Among 13 crystals that contain iridium, we seek a crystal whose mean nearest-neighbour distance equals 2.172 Å to within 0.020 Å. Candidates are calculated one after the other with MACE-MPA-0, using MACE 0.3.16.

The table below gives the known mean atomic mass of every candidate.

```
candidate     structure  mean atomic mass (u)
AlCu2Ir          P4/mmm                  86.6
BaNbIr6Si4       P6/mmm                 124.7
BaMgIrO4           I4mm                  59.7
PdIrGe         P6_3/mmc                 123.8
CoIrSi4          P4/mmm                  60.6
BaTiIr6Si4       P6/mmm                 120.9
ScIr2       cubic Laves                 143.1
Ni4Ir5           I4/mmm                 132.9
LaIrSi3            I4mm                  83.1
NiIrSi2          Pmc2_1                  76.8
Co8Pd3Ir3          P3m1                  97.7
NiIrSiGe         Pmc2_1                  87.9
MnCoIrGe          F-43m                  94.7
```

Earlier results for crystals that contain iridium show that those with a higher mean atomic mass mostly have a larger mean nearest-neighbour distance. This guides the choice of the next candidate.

The first calculation, for LaIrSi3, yields a mean nearest-neighbour distance of 2.545 Å.

The value lies above the target. Choosing a lower mean atomic mass, the next candidate is BaMgIrO4 at 59.7 u, giving 2.075 Å.

A straight line through the two latest results reaches the target at a mean atomic mass near 64.5 u. With 60.6 u, CoIrSi4 is the nearest remaining candidate and gives 2.358 Å.

The three runs made did not yield the wanted crystal. Its mean atomic mass is expected to lie between 59.7 u and 60.6 u, an estimate based on the results so far and on the rule that directed the search. Every untried candidate lies outside this interval. The closest value obtained was 2.075 Å, for BaMgIrO4.